For Li2S (antifluorite), the aim is a band gap of 3.84 eV within 0.01 eV. The biaxial strain in the (110) plane is varied, and each setting is calculated with r2SCAN in GPAW 26.7.0. Only the settings 0, +1.2, +2.4 and +3.6 % were available for the runs.

The first run, at +2.4 %, gives 3.79 eV.

The value is below the target. Since one run alone does not indicate the direction, we try +1.2 %, which gives 3.83 eV. The search is therefore complete after two runs.